# Finding the strain along [010] under uniaxial stress at which Ga2O3 (C2/m) reaches a target band gap

We want the strain along [010] under uniaxial stress at which Ga2O3 (C2/m) has a band gap of 3.95 eV. A tolerance of 0.01 eV is allowed. The runs use HSE06@PBE in GPAW. These calculations start from structures relaxed with r2SCAN. The available settings are 0, +1.2, +2.4 and +3.6 %. No other values can be run.

First run: 0 %. Result: 3.99 eV. The first run used the setting at one end of the range, and its value came out too high. Only settings on one side remain, so +2.4 % is next. It gives 3.88 eV. The last two runs define a straight line. It meets the target at roughly +0.9 %. At +1.2 %, the nearest setting, we get 3.95 eV. This meets the target. At +1.2 %, the value is 3.95 eV. The search took three runs.